# Finding the biaxial strain in the (001) plane that gives Cd2Pb3Se5 (C2/m) the wanted strain normal to the plane

We look for the biaxial strain in the (001) plane at which Cd2Pb3Se5 (C2/m) has a strain normal to the plane of -1.32 %, within 0.10 %, and run r2SCAN calculations in VASP to find it. Only -2, -1, +1 and +2 % are available as settings for the runs.

Our first run uses +1 % and returns -0.71 %. So far the result is too high. We know that a crystal that is stretched in a plane usually gets thinner across it, so the next run uses +2 % and gives -1.37 %. This lies within the tolerance, so the search stops here after two runs.